At which strain along [1-100] under uniaxial stress does the band gap of MgCdGeSnO6 (R3) reach 1.676 eV, within 0.005 eV? We answer this with calculations using RPBE in SIESTA 5.4.2. The structures used here come from an earlier relaxation with PBEsol. Only a fixed set of settings is available. These are -2, -1, 0, +1 and +2 %.

A first run at -1 % gives 1.700 eV. Too high so far. A single run cannot show the direction. We therefore try +1 %, which gives 1.649 eV.

The last two runs give a linear estimate of about -0.1 %. The nearest available setting is 0 %. There we get 1.679 eV. This value is close enough to the target. No further runs are needed.

The next table collects the runs described so far. They are listed in the order they were made.

\begin{tabular}{lr}
\hline
strain (\%) & band gap (eV) \\
\hline
-1 & 1.700 \\
1 & 1.649 \\
0 & 1.679 \\
\hline
\end{tabular}